The volume per atom of Sc3Al2GaN6 (Amm2) depends on the biaxial strain in the (100) plane. We look for the biaxial strain in the (100) plane that gives 11.553 Å³, within 0.040 Å³. For this we run PBEsol calculations in Quantum ESPRESSO. The runs are limited to -2.4, -1.2, 0, +1.2 and +2.4 %.

At 0 %, the first run gives 11.709 Å³. Our value is too high. It is known that stretching a crystal usually gives it more volume. This points to −1.2 % as the next setting. With −1.2 %, the value is 11.532 Å³.

At −1.2 %, the result is 11.532 Å³. This lies within the tolerance. The search ends after two runs. An interpolation between the runs puts exactly 11.553 Å³ at about −1.06 %.